Dependence of the mean nearest-neighbour distance of HfNbN2 (Cm) on biaxial strain in the (001) plane

The aim is the biaxial strain in the (001) plane giving HfNbN2 (Cm) a mean nearest-neighbour distance of 2.2085 Å, within 0.0004 Å, found by r2SCAN calculations in VASP. Results are available solely for -1, 0, +1 and +2 %.

At −1 % the result is 2.1941 Å.

The result is too low, and because stretching a crystal usually moves its atoms apart, the correction points toward +1 %. The run there gives 2.2086 Å.

The target of 2.2085 Å is thus met within the tolerance.